A crystal with a chosen effective electron mass among crystals that contain selenium

This entry searches 9 crystals that contain selenium for an effective electron mass of 0.15 mₑ within 0.01 mₑ, calculating one candidate at a time by PBEsol+D3 in SIESTA.

From earlier calculations, the candidates have the band gaps shown here.

```
candidate,structure,band gap (eV)
Mg2AlCuSe4,I-42m,1.6
Zn2HgSe2S,I-4m2,0.6
GaIn3Se3S,P3m1,0.3
Zn3CdSe2S2,Cmm2,1.5
Cs3KNa4Se4,P-43m,1.6
GaAg2BTe2Se2,C2,1.0
Zn5Te4Se,I-4,1.4
SrMgSe2,R-3m,2.4
GaAg2BSe4,I-4,1.1
```

I choose candidates with the help of earlier results for crystals that contain selenium: in these, the band gap and the effective electron mass mostly rise together, so a larger band gap points to a larger effective electron mass. Beginning with GaIn3Se3S, I get 0.07 mₑ. That is too low, so I turn to a crystal with a larger band gap: GaAg2BSe4, whose band gap is 1.1 eV. It gives 0.11 mₑ. Since the result lies below the target, I choose a candidate with a larger band gap. It is Zn5Te4Se (1.4 eV), and the result is 0.09 mₑ. The result for Zn5Te4Se moved away from the target, against the rule of thumb, so band gap is not all that counts. I continue the search. To bring the value up I take Mg2AlCuSe4, whose band gap of 1.6 eV is larger. It yields 0.15 mₑ. The search is complete after four runs, since this is the crystal sought.